The target is a shear modulus of 22.1 GPa, within 0.6 GPa, among 9 crystals of space group P4/nmm that contain antimony. Each candidate is calculated in turn with PET-OMAD-S, using UPET 0.3.1. From earlier calculations, the mean nearest-neighbour distance of every candidate is already known:

| candidate | mean nearest-neighbour distance (Å) |
|---|---|
| CaZnSbF | 2.54 |
| NaMgSb | 2.98 |
| LiBeSb | 2.62 |
| KCdSb | 3.14 |
| LaAuSb2 | 3.03 |
| KZnSb | 2.99 |
| SrZnSbF | 2.60 |
| YAgSb2 | 2.97 |
| KMgSb | 3.13 |

In earlier results for crystals of space group P4/nmm that contain antimony, crystals whose mean nearest-neighbour distance is larger mostly had a lower shear modulus. The search follows this rule within the family.

1. The first candidate is NaMgSb, with a shear modulus of 15.3 GPa.
2. Since the result falls short of the target, LiBeSb follows, its mean nearest-neighbour distance being smaller at 2.62 Å. The result is 21.7 GPa.

With this result, the crystal sought has been found, and the search stops after two runs.